Finding the shear strain between [001] and [110] that gives WSi2 (I4/mmm) a chosen mean nearest-neighbour distance

Using PBEsol in GPAW, we vary the shear strain between [001] and [110] for WSi2 (I4/mmm) until its mean nearest-neighbour distance comes to 2.5994 Å, within 0.0005 Å. Only the settings 0, +0.75, +1.5 and +2.25 % are available for runs.

At +2.25 %, the first result is 2.5889 Å. Starting from an extreme setting gave a value that is too low. That leaves settings on one side only, and the next run, with +1.5 %, gives 2.5941 Å. A straight line through the two latest results hits the target at about +0.74 %. The closest setting is +0.75 %, with a result of 2.5966 Å. A linear estimate from the last two runs puts the target near -0.09 %. We run at 0 %, the closest setting available, and get 2.5991 Å. The result lies within the tolerance, and the search is done after four runs.